For NbWSi4 (C2/m), we search for the thickness of a film with (100) faces that gives a density of states near the Fermi level of 0.907 states/eV per atom within 0.020 states/eV per atom. The runs use rev-vdW-DF2 in CP2K. We used structures relaxed with PBE. Calculations are available only at 4, 8, 12.1 and 16.1 Å.

Run one uses 12.1 Å and gives 0.503 states/eV per atom. The value lies below the target. A second run, at 4 Å, gives 0.919 states/eV per atom and shows the direction. This is within the tolerance of the target, so the search stops.